Calculations with PBE in CP2K locate the share of Ga replaced by Al at which the maximum zone-centre vibration frequency of GaSb (zinc blende) comes to 294.77 cm⁻¹, accepting a deviation of 2.00 cm⁻¹. We compute this quantity only at 25, 50, 75 and 100 %.

A first calculation at 75 % gives 320.72 cm⁻¹.

A second run at 50 % gives 313.68 cm⁻¹. It is needed because the first value is too high and one run does not show which way to move.

Moving further, to 25 %, gives 295.23 cm⁻¹, as the previous step went the right way but stopped short of the target.

This result lies within the tolerance, and the search ends.

We summarize all of these runs below, in the order in which they were made.

```
share replaced (%)  max. vibration at Γ (cm⁻¹)
75                                      320.72
50                                      313.68
25                                      295.23
```